To find the biaxial strain in the (001) plane that gives AlNi6Pd (P4/mmm) a density of 9.10 g/cm³ (within 0.01 g/cm³), I ran Quantum ESPRESSO 7.5 with PBEsol at several settings. Keep in mind that the settings are limited to -1.6, -0.8, 0, +0.8 and +1.6 %.

First I tried 0 %. The result was 8.99 g/cm³. The value is too low. From physics, stretching a crystal usually lowers its density. So the next run uses -1.6 %. The result is 9.10 g/cm³. This lies within the tolerance of the target. The search took two runs.